This search determines the share of Lu replaced by La that gives LuN (rock salt) a maximum zone-centre vibration frequency of 496 cm⁻¹ within 7 cm⁻¹. Each run is an LDA calculation in GPAW 26.7.0. Results can be obtained for 0, 25, 50 and 75 %, and for no setting in between or beyond.

The search begins at 50 %, which gives 435 cm⁻¹. This is below the target, and one run does not show which direction raises it, so a second run is made at 0 %. It gives 497 cm⁻¹. This run is within the tolerance. No further settings are tried. Interpolated between the runs, the setting for exactly 496 cm⁻¹ is about 0.8 %.